Searching crystals that contain nickel for a chosen longitudinal speed of sound

Which of 9 crystals that contain nickel has a longitudinal speed of sound of 5.112 km/s, within 0.080 km/s? We calculate the longitudinal speed of sound for one candidate at a time, with MACE-MPA-0 in MACE. The volume per atom of every candidate is known from earlier calculations. Here they are.

```
candidate              volume per atom (Å³)
Fe2Ni3 (R-3m)                        11.336
NiPdGe (Pmn2_1)                      13.767
CeNi4Pb (Cmmm)                       16.233
ZrNi3 (Cu3Au type)                   13.321
NiSnBi2O6 (R3)                       13.520
Fe2CoNi (Pmmm)                       11.479
FeNi2 (Pmmm)                         11.264
CoNiSi (half-Heusler)                13.069
Fe2NiPt (Cmmm)                       12.909
```

Earlier results for crystals that contain nickel show a pattern. Those with a larger volume per atom mostly have a lower longitudinal speed of sound. We use this to choose the next candidate.

The search begins with NiPdGe, which gives 4.011 km/s. The result is too low. A crystal with a smaller volume per atom should help. We choose Fe2CoNi, at 11.479 Å³, and get 5.080 km/s. This crystal meets the target of 5.112 km/s. The search ends after two runs.